I want to find the biaxial strain in the (100) plane at which CoIr2Ru3 (C2/m) has an in-plane stress of 4.6 GPa, within 0.6 GPa. For this I use PET-OMat-S in UPET. Runs are possible at -1, -0.5, +0.5 and +1 %, and at no other settings.

At +0.5 % I obtain 3.0 GPa. The current result is too low. I use the fact that more stretching needs more tensile stress, so +1 % is the natural next step. It gives 5.8 GPa. I cannot reach 4.6 GPa with the settings available. The neighbours +0.5 % and +1 % bracket it without either being within the tolerance. My best choice is +1 %, with 5.8 GPa, and a straight line between the two results suggests about +0.79 %.